## Finding the biaxial strain in the (10-10) plane that gives Sb (R-3m) a chosen density

Using Quantum ESPRESSO with PBEsol, we search for the biaxial strain in the (10-10) plane at which Sb (R-3m) reaches a density of 6.70 g/cm³, within 0.02 g/cm³. Calculations are available only at the following settings: -2, -1, 0, +1 and +2 %.

At -1 %, the first calculation gives 6.85 g/cm³. The value so far is too high. Since stretching a crystal usually lowers its density, the next setting should lie on the side this indicates, so we try 0 %. It gives 6.77 g/cm³. From a straight line through the two most recent results, the target lies at about +0.9 %. So the next run is at +1 %, the nearest available setting. It gives 6.69 g/cm³. That is close enough to 6.70 g/cm³, and the search stops after three runs.